Find the share of Se replaced by S at which Pb2TeSe (P4/mmm) has a band gap of 0.382 eV, within 0.006 eV. The runs use r2SCAN in GPAW. The available settings are limited to 0, 25, 50, 75 and 100 %.

Run 1, at 100 %, gives 0.264 eV. Since the first run sat at the end of the range and came out too low, the search can move in one direction only. Step: 50 %, giving 0.268 eV. Still short of the target in the right direction, we move further to 0 %. It yields 0.383 eV. Close enough to 0.382 eV, within the tolerance. Done. Exactly 0.382 eV would lie at about 0.4 %, by interpolation between the runs.